At which biaxial strain in the (001) plane does the minimum direct gap of TiSiO4 (C2) reach 3.708 eV, within 0.007 eV? To answer this I ran calculations with PBE in VASP. Runs are possible only at the following settings: 0, +0.5, +1 and +1.5 %.

A first run at 0 % gave a value of 3.850 eV. With the extreme setting of the first run giving too high a result, every remaining candidate lay on a single side of it. Of these, +0.5 % was tried next, and the calculation returned 3.804 eV. A linear estimate from the last two runs places the target at about +1.54 %. I ran the nearest available setting, +1.5 %, and obtained 3.706 eV. With this result the target is met within the tolerance, after three runs.